Question: at which share of Lu replaced by Ti does the longitudinal speed of sound of LuN (rock salt) reach 8.248 km/s, within 0.200 km/s? We answer this with PBEsol calculations in VASP 6.6.1. Runs are only possible at 0, 25, 50, 75 and 100 %.

Starting point: 50 %. This gives 7.034 km/s. Too low so far. We do not yet know which way to move, so we test 0 %. This gives 5.689 km/s. The last two runs suggest, by a straight line, a setting of about 95 %. The closest we can use is 100 %. It gives 9.982 km/s. The runs at 50 % and 100 % lie on either side of the target. A run at 75 %, between them, gives 8.153 km/s. The result falls within the tolerance. The search is done, with four runs in total.